Adjusting the strain along [110] under uniaxial stress to obtain a chosen uniaxial stress for SrCuSeF (P4/nmm)

In this section I look for the strain along [110] under uniaxial stress that brings the uniaxial stress of SrCuSeF (P4/nmm) to 0.58 GPa, within 0.10 GPa, with calculations done in the unnamed code at the HISS level. Only the settings -2, -1, +1 and +2 % were available for the runs.

The first run, at -2 %, gives -1.40 GPa. It is known that more stretching needs more tensile stress. As the current value was too low, this pointed towards +1 %, and that run returned 0.64 GPa. Since this result lies within the tolerance, the search was complete after two runs.